HfSi3C4 (P3m1): the pressure required for a prescribed density

For HfSi3C4 (P3m1), we searched for the pressure yielding a density of 5.633 g/cm³ within 0.008 g/cm³, with each run calculated at the PBEsol level in VASP 6.6.1. Runs can be carried out only at 0, 1.5, 3 and 6 GPa, with no intermediate settings.

Starting at 0 GPa, we obtain 5.545 g/cm³.

With the current value too low, the choice of the next setting follows from the fact that pressure raises the density. Accordingly, 3 GPa is calculated next and yields 5.629 g/cm³.

The result lies close enough to 5.633 g/cm³ to fall within the tolerance, and no further runs are needed.